# Selection among films with (100) faces by ionisation energy

Which of the 14 films with (100) faces has an ionisation energy of 5.403 eV, to within 0.100 eV? Calculations with PBE in the unnamed code answer this, taking one candidate at a time. The mean nearest-neighbour distance of each candidate is known from earlier calculations and is listed below.

```
candidate        crystal structure    film  mean nearest-neighbour distance (Å)
KLaHf2O6(100)                 Imm2   5.9 Å                               2.0882
Y2ScInN4(100)               I4/mmm   7.2 Å                               2.2755
Al2O3(100)                    Pbcn  10.6 Å                               1.8485
BaZrO3(100)                 I4/mcm   6.0 Å                               2.1291
GaIn2As2N(100)                Imm2   5.9 Å                               2.2153
Sr2ZrTiO6(100)                I4/m  11.4 Å                               2.0572
ZnCd2Se2S(100)               I-4m2   4.2 Å                               2.4475
Sr4PdPb(100)                Pmn2_1   8.0 Å                               3.0828
HfGeO4(100)                   Cmmm  13.2 Å                               1.9239
BiSb2I2Br(100)                P2_1   8.7 Å                               2.8440
Sr2ZrSnO6(100)              P4/mbm   5.8 Å                               2.1009
SnO2(100)                 P4_2/nmc   7.2 Å                               2.0833
Al3AsN2(100)                  Imm2   9.9 Å                               1.9706
Pb6Te2SeS3(100)               C2/m  13.2 Å                               2.8950
```

Earlier results for films with (100) faces show that those with a larger mean nearest-neighbour distance mostly have a lower ionisation energy. This guides the choice of the next candidate.

Al2O3(100) is calculated first. Its ionisation energy is 6.099 eV. Since the value lies above the target, Sr2ZrTiO6(100) is chosen for its larger mean nearest-neighbour distance of 2.0572 Å. It yields 6.027 eV. The result exceeds the target. The next candidate has a larger mean nearest-neighbour distance: Y2ScInN4(100) (2.2755 Å), giving 3.442 eV. A straight line through the last two results puts the target at a mean nearest-neighbour distance of about 2.1099 Å. Of the crystals left, Sr2ZrSnO6(100) comes nearest, with 2.1009 Å, and gives 5.436 eV. With this result the crystal matches the target of 5.403 eV within the tolerance, and the search stops.